## Target minimum direct gap in crystals that contain aluminium: a candidate search

Which of 12 crystals that contain aluminium has a minimum direct gap of 1.8 eV, within 0.1 eV? This was determined by calculating the minimum direct gap of one candidate at a time in GPAW with HSE06@PBE. All structures were relaxed with LDA before these calculations were carried out.

The following table lists the mean atomic mass of the candidates, which is known beforehand.

```
candidate,structure,mean atomic mass (u)
Y2AlGa2InN6,P1,45.26
AlN,zinc blende,20.49
Al2GaInS6,R3,43.09
YAlGa2P4,Pm,47.40
GaAl3As4,Cm,56.29
TaAlPb2O6,P4/mmm,71.83
AlGa6InAs8,I-42m,72.47
Al2GaP3,P3m1,36.10
InAlSb2,P-4m2,96.33
YAlO3,P3m1,32.78
AlGaIn2O6,P-6m2,42.23
Al2GaInSe6,R3,71.23
```

Among crystals that contain aluminium, minimum direct gap mostly falls as mean atomic mass rises according to earlier results. This trend was used to pick the next candidate.

Starting with AlGaIn2O6, a value of 4.1 eV is found. To bring the result down, AlGa6InAs8 was tried, having a higher mean atomic mass of 72.47 u. It gives 1.4 eV. From a straight line through the two most recent results, a mean atomic mass of about 67.99 u is expected to meet the target. Al2GaInSe6, with 71.23 u, is nearest among those left and yields 1.3 eV. For Al2GaInSe6, the result went the wrong way despite its mean atomic mass. Other factors besides mean atomic mass clearly play a part, so further candidates are calculated. To bring the result up, GaAl3As4 was tried, having a lower mean atomic mass of 56.29 u. It gives 1.8 eV. With the target of 1.8 eV matched within tolerance, the search ends at this crystal after four runs.